The aim is to find the strain along [0001] under uniaxial stress at which ZnS (P6_3mc) has a mean nearest-neighbour distance of 2.3389 Å within 0.0007 Å, using PET-MAD-S 1.6 calculations in UPET 0.3.1. Runs are available only at 0, +1.5, +3 and +4.5 %.

The search starts at 0 %, where the value is 2.3341 Å. The result so far is too low. Since stretching a crystal usually moves its atoms apart, the next run uses +3 %, which gives 2.3407 Å.

From the last two runs, a straight line places the target at roughly +2.2 %, so the nearest available setting, +1.5 %, is run next and gives 2.3373 Å. Between the adjacent settings +1.5 % and +3 % the result crosses 2.3389 Å, yet neither run is within the tolerance. Of the two, +1.5 % is closer, giving 2.3373 Å. A linear estimate puts the crossing at about +2.2 %.